Target: mean nearest-neighbour distance of 2.9294 Å, within 0.0300 Å, among 13 crystals of three elements. Method PBE, program CP2K, one candidate per run. The mean atomic mass, already known, is listed for each candidate:

| candidate | mean atomic mass (u) |
|---|---|
| YPdBi (half-Heusler) | 134.77 |
| Ta3Al4C6 (R-3m) | 55.60 |
| Nb2Cd2O7 (Fd-3m) | 47.51 |
| TaNb2Sb3 (Cm) | 122.01 |
| CaCu2Si2 (I4/mmm) | 44.67 |
| Ti3Ta2Al11 (P4mm) | 50.14 |
| Si3GeC2 (I-4m2) | 30.15 |
| MgHgS2 (R3m) | 72.25 |
| AlBSb2 (P-4m2) | 70.33 |
| YSc2F9 (Cmmm) | 29.15 |
| AlInHg (half-Heusler) | 114.13 |
| Ga3SbAs2 (I-4m2) | 80.13 |
| Pd4Se3S5 (R3) | 68.57 |

Among crystals of three elements, earlier results indicate that a higher mean atomic mass mostly goes with a larger mean nearest-neighbour distance. The choice of candidates was guided by this. Pd4Se3S5 is calculated first: 2.3172 Å. Below target, hence a candidate with a higher mean atomic mass: YPdBi (mean atomic mass 134.77 u) gives 2.9263 Å. The crystal sought is therefore this one. No further candidates were examined.